**Finding a set density among crystals of three elements**

This search covers 10 crystals of three elements. The target density is 4.525 g/cm³, within 0.200 g/cm³. Candidates are calculated one after the other with PBE in VASP. The mean atomic mass is already known for each candidate:

\begin{tabular}{lrr}
\hline
candidate & structure & mean atomic mass (u) \\
\hline
Co4CuRu & C2/m & 67 \\
CaZrO3 & Cm & 36 \\
TiTaCu2 & Pmm2 & 89 \\
Si10GeC & Cm & 30 \\
NaScO2 & R-3m & 25 \\
CoNiC2 & Amm2 & 35 \\
NaGdGa6 & P4/mmm & 75 \\
YAl2N3 & Pmmm & 31 \\
ErNiSb & half-Heusler & 116 \\
TiSiO4 & Pmn2\_1 & 23 \\
\hline
\end{tabular}

Earlier results for crystals of three elements show a trend. Those with a higher mean atomic mass mostly have a higher density. This guides the choice of candidates. Start with TiTaCu2. The run gives 9.834 g/cm³. The last result is too high, so the search moves to a lower mean atomic mass. NaScO2 (25 u) gives 3.449 g/cm³. A straight line through the last two results puts the target at a mean atomic mass of about 36 u. Closest among those left is CaZrO3 (36 u), which gives 4.453 g/cm³. It matches 4.525 g/cm³ within the tolerance. The search ends with this crystal.